An electron affinity of 3.363 eV, to within 0.020 eV, is sought among 9 films with (110) faces. Each candidate in turn is calculated with PBE in GPAW 26.7.0. Previous calculations give the mean nearest-neighbour distance for each of the candidates. These values are set out in the table that follows.

```
candidate     crystal structure    film  mean nearest-neighbour distance (Å)
AlCuTe2(110)              I-42d   8.6 Å                                 2.57
CdS(110)            zinc blende  16.7 Å                                 2.53
MgSiAs2(110)              I-42d  10.5 Å                                 2.41
HgTe(110)           zinc blende   4.7 Å                                 2.79
GaAs(110)           zinc blende  10.2 Å                                 2.48
GaSb(110)           zinc blende   8.8 Å                                 2.68
GaCuTe2(110)              I-42d   8.6 Å                                 2.57
MgTe(110)           zinc blende  16.1 Å                                 2.78
TiPtGe(110)        half-Heusler  10.6 Å                                 2.54
```

Among films with (110) faces, a larger mean nearest-neighbour distance has mostly gone with a smaller electron affinity in earlier results, and the choice of candidates is guided by this.

Beginning with MgSiAs2(110), the result is 4.233 eV. Since the result exceeds the target, MgTe(110) is chosen next for its larger mean nearest-neighbour distance of 2.78 Å. Its value is 3.360 eV. The search therefore ends here, after two runs, with this crystal as the answer.